For 9 crystals of space group Pmm2, the question is which one reaches a mean nearest-neighbour distance of 2.39 Å within 0.02 Å. One candidate after another is calculated with r2SCAN, using VASP.

Known values of the mean atomic mass for all candidates appear in the table below.

| candidate | mean atomic mass (u) |
|---|---|
| TiTaCo5Ru | 78.1 |
| Nb2WMoAs4 | 95.7 |
| Ga4BiSb3 | 106.6 |
| In3BAs2P2 | 70.9 |
| Al5GaSb5As | 74.0 |
| KLaZr2O6 | 45.6 |
| Si3GeSnC3 | 39.0 |
| Cu3AsSe4 | 72.7 |
| Ta5MoN6 | 90.4 |

Previous results show a trend within crystals of space group Pmm2: a higher mean atomic mass mostly goes with a larger mean nearest-neighbour distance. The search uses this to choose. Calculation begins with Al5GaSb5As, which gives 2.60 Å. Because the last result is too high, KLaZr2O6 is chosen next for its lower mean atomic mass, 45.6 u. It yields 2.19 Å. This is too low, so a crystal with a higher mean atomic mass comes next: In3BAs2P2, whose mean atomic mass is 70.9 u. It gives 2.32 Å. The value is below the target. Moving to a higher mean atomic mass, the search turns to Cu3AsSe4 (72.7 u), which gives 2.39 Å. This crystal is therefore the one sought, and the search ends.